# Identification of a crystal with a target bulk modulus among crystals that contain oxygen

Among 9 crystals that contain oxygen, one is to be found whose bulk modulus equals 217 GPa within a tolerance of 3 GPa. The candidates are calculated one after another, with AM05+U in VASP 6.6.1.

The table below lists the volume per atom of the candidates, taken from earlier calculations.

```
candidate                  volume per atom (Å³)
BaSrTiSnO6 (F-43m)                       13.138
SiO2 (P4_2/mnm)                           7.866
ZrO2 (P4_2/mnm)                          12.758
GeO2 (P4_2/mnm)                           9.619
CaTiO3 (cubic perovskite)                11.601
SnO2 (P4_2/mnm)                          12.245
TiO2 (P4_2/mnm)                          10.789
SrTiO3 (cubic perovskite)                12.066
Sr3NiO4 (Pm-3m)                          15.376
```

Earlier results for crystals that contain oxygen show that those with a larger volume per atom mostly have a lower bulk modulus. This is used to guide the choice of the next candidate.

The search is begun with SnO2, for which 195 GPa is obtained.

This is too low, so a crystal with a smaller volume per atom is taken next: CaTiO3, whose volume per atom is 11.601 Å³. It gives 181 GPa.

The outcome for CaTiO3 moves away from the target, so the volume per atom is seen to be an imperfect guide. The search is continued with the remaining candidates. Since the result falls short of the target, the next candidate should have a smaller volume per atom. GeO2 is chosen (9.619 Å³), and 235 GPa is obtained.

The linear estimate from the last two results is a volume per atom of about 10.280 Å³. Since TiO2, at 10.789 Å³, is the closest candidate remaining, it is calculated next, giving 216 GPa.

This crystal is therefore the one sought, and the search is ended.